**Search over pressure for the volume per atom of HfO2 (Pnma)**

Looking for the pressure that gives HfO2 (Pnma) a volume per atom of 9.64 Å³ (within 0.01 Å³). Using PBEsol in SIESTA. The available settings are 0, 1.5, 3 and 4.5 GPa. Nothing in between can be run.

Run 1, at 0 GPa, gives 9.75 Å³. 1.5 GPa is next, because pressure lowers the volume per atom and the value so far is too high. It gives 9.69 Å³.

By a straight line through the last two points, the target lies at about 2.7 GPa. The run at 3 GPa, the closest setting available, gives 9.64 Å³. The result is within the tolerance. The search is finished after three runs.